We search 14 crystals of two elements for a crystal with a minimum direct gap of 3.5 eV, accepting deviations up to 0.2 eV. Each candidate is calculated separately with PBEsol in the unnamed code. Already available for every candidate is the mean atomic mass, listed in the following table.

```
candidate	structure	mean atomic mass (u)
HfO2	P4_2/nmc	70
SiO2	P3_121	20
ZnS	wurtzite	49
RbBr	zinc blende	83
ScF3	ReO3 type	25
BaO	zinc blende	77
CuI	zinc blende	95
BaO	CsCl type	77
ZrS2	CdI2 type	52
Hf3N4	Fd-3m	84
TiO2	C2/m	27
BN	wurtzite	12
SnF4	I4/mmm	39
GeSe	GeS type	76
```

The choice of candidate follows a trend seen in earlier results for crystals of two elements: where the mean atomic mass is higher, the minimum direct gap is mostly smaller. The calculation for ZrS2, the first candidate, yields 1.2 eV. The result is below the target, so we continue with ScF3, a candidate with a lower mean atomic mass (25 u), and obtain 6.8 eV. From the last two results on a straight line, the target lies at about 41 u in mean atomic mass. The run on SnF4 (39 u) gives 3.5 eV. This lies within the tolerance around the target of 3.5 eV, so this crystal is the one sought, found after three runs.